Among 11 point defects in crystals that contain hafnium, one with a defect formation energy of 1.96 eV is wanted. Results within 0.20 eV count as a match. The defect formation energy comes from PET-OMat-S calculations in UPET, done for one candidate after another. Earlier calculations provide the outward shift of the neighbours of all candidates. These values are listed below.

```
candidate   crystal structure                                                               defect  mean outward shift of neighbours (Å)
Hf3TeS5                     –                    Hf vacancy (6-fold site), sheet, cell of 26 atoms                                 0.326
HfGe2                    Cmcm                           Ge vacancy (8-fold site), cell of 29 atoms                                -0.063
ZrHfSe4                  R-3m           Se vacancy (next to 3 Hf, 3 Se and 1 Zr), cell of 23 atoms                                -0.219
Hf2Ta3C5                 C2/m                           Ta vacancy (site 2 of 2), cell of 29 atoms                                 0.071
HfN                    I4/mmm  Hf vacancy, −1% biaxial strain in the (001) plane, cell of 31 atoms                                 0.040
HfTi2Si3C6               P31m                                         Ti vacancy, cell of 35 atoms                                -0.023
Hf6NiSb2                P-62m                                         Sb vacancy, cell of 26 atoms                                -0.050
HfSi4GeN8                 I-4                                  Ge-on-Si antisite, cell of 28 atoms                                 0.098
HfSi2N4                   R3m                           Si vacancy (3-fold site), cell of 27 atoms                                 0.377
Sr2ZrHfO6              P4/mbm                                  Zr-on-Hf antisite, cell of 40 atoms                                 0.014
Hf2InC               P6_3/mmc                                          C vacancy, cell of 31 atoms                                 0.040
```

Among point defects in crystals that contain hafnium, a larger outward shift of the neighbours mostly goes with a higher defect formation energy. This is known from earlier results. It helps us choose the next candidate.

I started with the Ta vacancy in Hf2Ta3C5. The calculation gives 5.03 eV. This is too high. The next choice is the Se vacancy in ZrHfSe4, which has a smaller outward shift of the neighbours of -0.219 Å. Its result is -0.04 eV. A straight line through the last two results puts the target at an outward shift of the neighbours of about -0.105 Å. Of the remaining candidates, the Ge vacancy in HfGe2 comes nearest, with -0.063 Å. It gives 0.26 eV. The result falls short of the target. The next crystal needs a larger outward shift of the neighbours. The Hf vacancy in HfN fits this with 0.040 Å. Its result is 1.83 eV. The target of 1.96 eV is met within the tolerance. The search over crystals took four runs.